### Tuning the maximum zone-centre phonon frequency without LO shift of Si3N4 (P6_3/m) by strain along [0001] under uniaxial stress

Target: a maximum zone-centre phonon frequency without LO shift of 1058.28 cm⁻¹ for Si3N4 (P6_3/m), within 1.00 cm⁻¹. Variable: strain along [0001] under uniaxial stress. Method: PBEsol in Quantum ESPRESSO. The calculations can be done at -2.4, -1.6, -0.8 and 0 % and at no other setting.

The search begins at 0 %, with a result of 1043.03 cm⁻¹. The first run used a setting at one end of the range. Its result was too low. Only settings on one side remain. The next run uses -0.8 % and gives 1050.97 cm⁻¹. Draw a straight line through the last two results. It meets the target at roughly -1.54 %. Next run: -1.6 %, giving 1058.87 cm⁻¹. This lies within the tolerance. The search ends.